### Crystals that contain ruthenium: selection by maximum zone-centre phonon frequency without LO shift

Goal: a maximum zone-centre phonon frequency without LO shift of 172 cm⁻¹, within 10 cm⁻¹, among 11 crystals that contain ruthenium. Method MACE-MPA-0, program MACE 0.3.16, one crystal per run.

Mean atomic mass is available for every candidate:

\begin{tabular}{lr}
\hline
candidate & mean atomic mass (u) \\
\hline
Ta2Co3RhRu2 (C2/m) & 105 \\
Sr2NbRuO6 (I4/m) & 47 \\
NiRuSiGe (Pm) & 65 \\
Sc2RuBiO6 (R3) & 50 \\
TiNb3Ru8 (P-4m2) & 95 \\
AlPtRu (Cmcm) & 108 \\
Ru5Re3 (Pmm2) & 133 \\
Co2PdRuSi8 (Pmm2) & 46 \\
Ta5Nb2Ru7 (P4/mmm) & 128 \\
AlCu2Ru (F-43m) & 64 \\
TiAl2Ru (Heusler) & 51 \\
\hline
\end{tabular}

Guide for the search: in earlier results for crystals that contain ruthenium, maximum zone-centre phonon frequency without LO shift mostly falls as mean atomic mass rises, a higher mean atomic mass going with a lower maximum zone-centre phonon frequency without LO shift. Run 1, Sc2RuBiO6: maximum zone-centre phonon frequency without LO shift 547 cm⁻¹. Above target, so higher mean atomic mass next: Ta5Nb2Ru7, mean atomic mass 128 u, gives 174 cm⁻¹. Result for Ta5Nb2Ru7: 174 cm⁻¹. Within tolerance. Search ends.